# Matching a desired mean nearest-neighbour distance within a set of crystals of space group Amm2

Among 12 crystals of space group Amm2, I looked for one with a mean nearest-neighbour distance of 2.454 Å within 0.030 Å, calculating the mean nearest-neighbour distance with PBEsol in VASP for one candidate at a time. I list below the mean atomic mass of each candidate, which is known in advance.

| candidate | mean atomic mass (u) |
|---|---|
| Zn3CdTe2S2 | 78.5 |
| TaNb5N6 | 60.8 |
| Sc3Ta3Al2N2 | 76.0 |
| Ta2SN | 102.0 |
| TaVP2O10 | 32.4 |
| TaAl2CoNi2 | 68.5 |
| TaWSi3Ge | 86.9 |
| HfCoSi4 | 58.3 |
| W3MoO12 | 52.5 |
| TaVIn2O8 | 49.1 |
| KTi2AlO6 | 25.8 |
| Y4Al4SiGe3 | 59.1 |

Among crystals of space group Amm2, a higher mean atomic mass has in earlier calculations mostly gone together with a larger mean nearest-neighbour distance, and I relied on this to choose the next candidate. The first candidate was TaVP2O10, for which I obtained a mean nearest-neighbour distance of 1.649 Å. That is too low. Moving to a higher mean atomic mass, I calculated Zn3CdTe2S2, whose mean atomic mass is 78.5 u, and found 2.455 Å. This matches the target of 2.454 Å within the tolerance, so the search ended here after two runs.